The aim is to establish, by SevenNet-l3i5 calculations in SevenNet, the biaxial strain in the (001) plane at which the volume per atom of Al7As4P3 (C2) equals 21.7 Å³ to within 0.1 Å³. For this study, calculations are possible at -2, -1, 0, +1 and +2 % and at no other setting.

At 0 % the result is 22.2 Å³. It is known that stretching a crystal usually gives it more volume. As the present value is too high, the next run uses -1 %, which returns 22.0 Å³. A straight line through the last two runs reaches the target at about -2.5 %. The nearest available setting is -2 %, which gives 21.7 Å³. This meets the target of 21.7 Å³ within tolerance. The search is complete after three runs.